# A search among crystals of space group P1 for a given mean nearest-neighbour distance

To find a crystal among 11 crystals of space group P1 whose mean nearest-neighbour distance equals 2.429 Å within 0.030 Å, we calculated the mean nearest-neighbour distance candidate by candidate using PBE in GPAW 26.7.0.

For all candidates, the mean atomic mass is available in advance and is summarized below.

```
candidate      mean atomic mass (u)
CdSiGeSnO7                    40.35
Si3GeC2S2O2                   27.70
Be2SiGeAs2P2                  41.32
Co2Ni2SiGe3                   60.15
Zn4Si2GeSnN8                  38.82
ZnAl2P2I2                     62.16
Al2GaAs2P                     50.75
Si3Ge2Sn3                     73.21
Si16GeC3                      27.90
CsSrBr3                       92.05
NaAgBi2P4Se12                 81.02
```

Earlier results for crystals of space group P1 link a higher mean atomic mass to a larger mean nearest-neighbour distance in most cases, and this tendency served as a guide in choosing among them.

For the first candidate, Zn4Si2GeSnN8, we obtain a mean nearest-neighbour distance of 1.873 Å. The value falls short of the target, and we therefore selected Si3Ge2Sn3, whose mean atomic mass of 73.21 u is higher. Its calculation gives 2.511 Å. Going by a linear estimate through the last two results, the target lies at a mean atomic mass near 68.79 u. Among the remaining crystals, ZnAl2P2I2 is closest with 62.16 u, and it gives 2.429 Å. This crystal is therefore the one sought, and the search ended after three runs.